Using PBEsol in VASP 6.6.1, the band gap is calculated for one candidate after another, in order to find which of 11 crystals of space group R-3 reaches 3.7 eV within 0.2 eV.

Earlier calculations provide the formation energy for every candidate, as shown below.

| candidate | formation energy (eV/atom) |
|---|---|
| LiBiCl6 | -0.8427 |
| CaMgGe2O6 | -2.3209 |
| FeCo12Ir | 0.0326 |
| Sr2TaAlO6 | -3.2016 |
| CaMgSi2O6 | -2.9092 |
| Y2ScAlO6 | -3.5076 |
| CaLa2FeO6 | -2.7925 |
| Li2TaVO6 | -2.5297 |
| CaMgC2O6 | -2.2566 |
| AgPO3 | -1.4616 |
| Li3SbSe3 | -0.8511 |

The choice is guided by earlier results for crystals of space group R-3: where the formation energy is higher, the band gap mostly takes a smaller value.

The search begins with Li2TaVO6. Its band gap is calculated to be 1.4 eV.

To raise the result, the search moves to a lower formation energy: Y2ScAlO6, with -3.5076 eV/atom, gives 4.4 eV.

The last two results suggest, by a linear estimate, a formation energy of about -3.2794 eV/atom. Sr2TaAlO6 is closest among those left, at -3.2016 eV/atom. It yields 3.6 eV.

As this agrees with the target value of 3.7 eV within the tolerance, this crystal is the one sought.